### The mean nearest-neighbour distance of crystals that contain nitrogen: a screening study

Among 10 crystals that contain nitrogen, a crystal with a mean nearest-neighbour distance of 2.1087 Å, within 0.0200 Å, is sought. Each candidate is calculated in turn with LDA using VASP 6.6.1. The mean atomic mass of each candidate is already known and is listed below.

| candidate | mean atomic mass (u) |
|---|---|
| In4As3N (Amm2) | 87.26 |
| SnH5CI3N2 (Amm2) | 45.37 |
| ZrCrN2 (R-3m) | 42.81 |
| GaAlN2 (P-6m2) | 31.18 |
| ScGaIn2N4 (R-3m) | 50.04 |
| HfTiCN (P4/mmm) | 63.09 |
| RuWN2 (Pmm2) | 78.23 |
| CaSiN2 (I-42d) | 24.04 |
| Si3Ge3N8 (P-6) | 29.59 |
| TaNb4VN6 (P-6) | 57.30 |

Earlier results for crystals that contain nitrogen show that a higher mean atomic mass mostly comes with a larger mean nearest-neighbour distance. This trend guides the choice of candidates.

The search starts with CaSiN2, which gives 1.9077 Å. This is below the target, so the next candidate has a higher mean atomic mass: ZrCrN2, with a mean atomic mass of 42.81 u. It gives 2.1144 Å. The search ends here, since this crystal meets the target within the tolerance.